Task: find the biaxial strain in its plane that gives AgBP2S6 (single layer) an ionisation energy of 5.702 eV, within 0.008 eV. The answer comes from PBE calculations done in the unnamed code. The search is limited to the settings -1.5, -0.75, 0, +0.75 and +1.5 %, since runs are possible there and nowhere else.

The first setting is 0 %, and it gives 5.747 eV. The value lies above the target. Since the direction is not yet known, a second run follows at -1.5 %. It gives 5.658 eV. A straight line through the last two points crosses the target at about -0.76 %. Of the available settings, -0.75 % is nearest. It gives 5.704 eV. That lies within the tolerance around the target of 5.702 eV. The search stops here.